For GaAlN2 (R3m), the aim is a volume per atom of 11.039 Å³ within 0.030 Å³. The biaxial strain in the (0001) plane is varied, and each setting is calculated with r2SCAN in VASP 6.6.1. Only the settings -1.6, -0.8, 0, +0.8 and +1.6 % were available for the runs.

The initial setting is 0 %, and it gives 10.918 Å³. Because stretching a crystal usually gives it more volume, a result that is too low tells us which side of the range to try next. We therefore choose +0.8 % and obtain 11.060 Å³. Since this matches the target of 11.039 Å³ within the tolerance, no further runs are needed. If the runs are interpolated, 11.039 Å³ itself corresponds to roughly +0.682 %.